Using VASP with PBE, we search for the biaxial strain in the (001) plane at which the volume per atom of Mn2Cd4Te3Se3 (Pm) comes to 31.070 Å³ within 0.060 Å³. Runs can be carried out at -3.6, -2.4, -1.2 and 0 % but not in between or beyond these settings.

The first run, at 0 %, gives 31.489 Å³.

It is well established that stretching a crystal usually gives it more volume. With the current value too high, the sensible next choice is −2.4 %, and it yields 30.626 Å³.

A linear estimate through the two most recent results points to about −1.2 %. At −1.2 %, the nearest setting available, we get 31.056 Å³.

That is within the tolerance, so the search stops here.